Locating a chosen elastic constant C11 among crystals of space group P4/mmm

We screen 11 crystals of space group P4/mmm for an elastic constant C11 of 451.94 GPa, with a tolerance of 10.00 GPa. Each calculation uses SevenNet-l3i5 in SevenNet and treats a single candidate.

Earlier calculations give the volume per atom of each candidate, as listed below.

```
candidate   volume per atom (Å³)
CaFe2PbO6                  11.74
Sr3Zr2SnO9                 14.51
TiAl5CoW                   14.64
Ti2AlRu                    15.24
BaTaNO2                    14.18
Cs2HgPBr6                  34.55
Ti4Co5Pt                   13.21
V2MnFe                     11.85
Ca2ZrHfO6                  14.12
HfTiCN                     11.24
GaInS2                     20.76
```

Earlier results for crystals of space group P4/mmm show that a larger volume per atom mostly goes with a lower elastic constant C11. This trend guides the choice of candidates.

We compute BaTaNO2 first and obtain 330.95 GPa. The result undershoots. A smaller volume per atom should help, so we take HfTiCN (11.24 Å³). It returns 449.44 GPa. The search is complete after two runs, as this crystal meets the target within the tolerance.